# Adjusting share of Al replaced by Sn to obtain a given lattice parameter c for Al5GaN6 (Cm)

Calculations with CHGNet 0.3.0, run in the chgnet package, are used to locate the share of Al replaced by Sn at which the lattice parameter c of Al5GaN6 (Cm) comes to 7.69 Å, with a tolerance of 0.01 Å. Calculations are available at 0, 6.67, 10 and 20 % and at no other settings.

A first calculation is made at 0 % and returns 7.42 Å.
Too low a value from the first run, made at the end of the available range, leaves only one direction open. The next run therefore uses 6.67 % and gives 7.48 Å.
The last step went in the right direction but not far enough, so the next run goes further, to 10 %. It gives 7.52 Å.
Fitting a straight line to the last two runs gives an estimate of about 24.2 % for the target. With 20 % as the nearest available setting, the result is 7.69 Å.
The search ends here. At 20 % the value is 7.69 Å, close enough to 7.69 Å, and four runs were made in all.

All runs described above are collected in the following table, in the order in which they were carried out.

```json
[
  {"share replaced (%)": 0, "c (Å)": 7.42},
  {"share replaced (%)": 6.67, "c (Å)": 7.48},
  {"share replaced (%)": 10, "c (Å)": 7.52},
  {"share replaced (%)": 20, "c (Å)": 7.69}
]
```